Which of 10 crystals with the half-Heusler structure has a lattice parameter a of 6.150 Å, within 0.050 Å? The search answers this by calculating one candidate at a time with PET-OMAD-S in UPET 0.3.1. For every candidate, the mean atomic mass is already known. It is given in the table below.

| candidate | mean atomic mass (u) |
|---|---|
| LiZnN | 28.8 |
| TiIrSb | 120.6 |
| HfPdPb | 164.0 |
| TiRuTe | 92.2 |
| CdAgSb | 114.0 |
| LiHgN | 73.8 |
| YAuSn | 134.9 |
| MgInGe | 70.6 |
| AlCuGe | 54.4 |
| YPtBi | 164.3 |

Among crystals with the half-Heusler structure, a higher mean atomic mass mostly goes with a larger lattice parameter a. The search uses this to pick candidates.

The first candidate is YPtBi. Its lattice parameter a comes out as 6.647 Å.

The value is above the target. The next candidate should have a lower mean atomic mass. TiIrSb has 120.6 u, and it gives 6.119 Å.

The result matches the target of 6.150 Å within the tolerance. The search ends with this crystal.